The aim is to identify which of 13 crystals that contain zinc has an effective electron mass of 1.56 mₑ, within 0.05 mₑ. The effective electron mass is calculated for one candidate at a time with AM05 in VASP 6.6.1.

Values of minimum direct gap from earlier calculations are given for all candidates in the following table.

```
candidate     structure  minimum direct gap (eV)
Ba2ZnWO6          Fm-3m                    3.029
ZnTe           wurtzite                    1.282
Zn3Te2Se           P3m1                    0.643
ZnO            wurtzite                    0.796
ZnS            wurtzite                    2.245
Zn3Te2S            C222                    1.104
ZnWPb2O6          Fm-3m                    2.706
Zn3CdTe2S2         Cmm2                    0.756
Sr2ZnWO6          Fm-3m                    3.020
ZnTe        zinc blende                    1.260
MgZnHgTe3          Imm2                    0.694
ZnTe             P6_422                    0.443
ZnGa2S4             I-4                    2.424
```

For crystals that contain zinc, earlier results indicate that the effective electron mass is mostly larger where the minimum direct gap is larger. The candidates are chosen on this basis.

ZnTe (wurtzite) was calculated first and yielded 0.09 mₑ.

To bring the value up, the next pick had a larger minimum direct gap. It was Sr2ZnWO6, whose minimum direct gap was 3.020 eV, and the result was 1.58 mₑ.

The result lies within the tolerance, and the crystal is taken as the one that was looked for.